I want to find, among 10 crystals that contain vanadium, one with a density of states near the Fermi level of 1.12 states/eV per atom, within 0.03 states/eV per atom. I compute the candidates one after another with LDA in CP2K. Before these calculations, I had relaxed the crystal structures with PBEsol.

The table lists the known mean atomic mass of each candidate.

| candidate | mean atomic mass (u) |
|---|---|
| Ti2VC3 (Immm) | 30 |
| VAlC2 (P3m1) | 25 |
| LaVO3 (cubic perovskite) | 48 |
| VCrS4 (Cmmm) | 39 |
| V3Ge (Pm-3n) | 56 |
| V2In3As3 (R32) | 84 |
| V3B4 (Immm) | 28 |
| V2GeO (Cmmm) | 48 |
| V4CN3 (Pmmm) | 32 |
| V2FeO6 (C2/m) | 28 |

Earlier results for crystals that contain vanadium show that those with a higher mean atomic mass mostly have a higher density of states near the Fermi level. I use this to guide the choice of the next candidate.

I start with V3Ge. Its density of states near the Fermi level comes out as 1.52 states/eV per atom. The value is above the target. I move to VCrS4, whose mean atomic mass is lower (39 u), and obtain 1.14 states/eV per atom. This is the crystal sought. The search is complete.